The question was which of 11 crystals of three elements had a shear modulus of 96 GPa, within 2 GPa. We calculated the shear modulus one candidate at a time, with SevenNet-0+D3(BJ) in SevenNet. The table shows the volume per atom of the candidates, as found in earlier calculations.

| candidate | structure | volume per atom (Å³) |
|---|---|---|
| Sb4Se5S | Pmn2_1 | 25.7 |
| GeSnO4 | Pmmm | 11.1 |
| Bi3SbS6 | R3m | 25.0 |
| Ga5In2N7 | I-4m2 | 12.6 |
| Rb2K3Cl5 | C2/m | 28.2 |
| Al3SbAs2 | P3m1 | 24.7 |
| GaIn3Se4 | Pm | 28.4 |
| ZnCdCl4 | P2/m | 23.6 |
| TiPdGe | half-Heusler | 17.0 |
| KNbO3 | R3m | 13.3 |
| Al8As3P5 | Pm | 21.2 |

Among crystals of three elements, a larger volume per atom had mostly gone with a lower shear modulus in earlier results. We used this to choose.

The search began with Bi3SbS6, which gave 15 GPa. This was too low. We picked GeSnO4, with a smaller volume per atom of 11.1 Å³. The result was 95 GPa. The crystal matched the target. We stopped here.